A target longitudinal speed of sound among crystals that contain rubidium

Calculations with PBEsol in the unnamed plane-wave code are used, one candidate at a time, to find which of 14 crystals that contain rubidium has a longitudinal speed of sound of 2.77 km/s to within 0.10 km/s. Earlier calculations give the mean nearest-neighbour distance of each candidate, as listed below.

| candidate | structure | mean nearest-neighbour distance (Å) |
|---|---|---|
| RbAuI2Br | P-1 | 2.770 |
| RbPF6 | R-3 | 1.798 |
| Rb3W2Cl9 | P6_3/mmc | 2.622 |
| Rb3Mo2Cl9 | P6_3/mmc | 2.619 |
| CsRbSnCl6 | F-43m | 2.709 |
| Cs3RbPb4Br12 | Pm | 3.080 |
| Rb2CuAuO2 | C2/m | 2.183 |
| RbIn | Fd-3m | 3.527 |
| Rb4PdPt | R-3m | 3.369 |
| RbLaSeO | Pmm2 | 2.583 |
| CsRbK2Nb4O12 | I4/mmm | 2.176 |
| ThRbCuS3 | Cmcm | 2.564 |
| RbSn2AsBr2 | P-6m2 | 3.112 |
| RbV2O5 | Pmmn | 1.870 |

Within crystals that contain rubidium, earlier results show that the longitudinal speed of sound is mostly lower where the mean nearest-neighbour distance is larger. This tendency guides the selection.

The first candidate is RbV2O5, with a longitudinal speed of sound of 4.66 km/s.

Too high a result points to a larger mean nearest-neighbour distance, and ThRbCuS3, at 2.564 Å, is calculated next, yielding 3.34 km/s.

Drawing a straight line through the last two results places the target near a mean nearest-neighbour distance of 2.864 Å. The closest remaining candidate is RbAuI2Br, with 2.770 Å, which yields 1.85 km/s.

Linear estimation from the last two results gives a mean nearest-neighbour distance of about 2.643 Å. Of the remaining crystals, Rb3W2Cl9, at 2.622 Å, lies nearest, and it yields 2.40 km/s.

From a straight line through the last two points, a mean nearest-neighbour distance of about 2.522 Å should meet the target. The nearest candidate left is RbLaSeO, at 2.583 Å, giving 3.17 km/s.

Since the value is too high, a crystal with a larger mean nearest-neighbour distance is chosen next. This is Rb3Mo2Cl9, with 2.619 Å, and it gives 2.51 km/s.

After six runs, the search ends without a match. Going by the results so far and the rule that guided the search, the wanted crystal should have a mean nearest-neighbour distance between 2.583 Å and 2.619 Å, yet none of the untried candidates falls in that range. The closest result was that of Rb3Mo2Cl9, with 2.51 km/s.